Question: which pressure brings the minimum direct gap of ScZnAlC2 (P-4m2) to 0.397 eV, within 0.006 eV? Method: PBEsol in VASP. No setting other than 0, 4, 8 and 12 GPa is open for a run.

The first run, at 0 GPa, gives 0.525 eV. The first run sat at the edge of the available settings. It came out too high. Settings on only one side are left to try. The run with 8 GPa gives 0.438 eV. A linear estimate from the last two runs puts the target near 11.8 GPa. The run is made at 12 GPa, the closest available setting. The result is 0.400 eV. That is within the allowed distance from 0.397 eV. The search is complete.